## Rh (hcp): the strain along [11-20] under uniaxial stress needed for a wanted Fermi velocity

The aim is to find the strain along [11-20] under uniaxial stress at which Rh (hcp) has a Fermi velocity of 3.88 ×10⁵ m/s, to within 0.01 ×10⁵ m/s. I use SCAN in VASP. The geometries come from an earlier relaxation with PBE. The settings I can compute are limited to 0, +0.8, +1.6 and +2.4 %.

My first run is at +2.4 %. It gives 3.71 ×10⁵ m/s. My first run used the setting at one end of the range, and its result came out too low. That leaves only settings on one side, so I ran +0.8 % next, which gives 3.83 ×10⁵ m/s. A straight line through the last two runs reaches the target at about +0.13 %. The nearest available setting is 0 %, which gives 3.88 ×10⁵ m/s. With 3.88 ×10⁵ m/s at 0 %, the target of 3.88 ×10⁵ m/s is met, using three runs in all.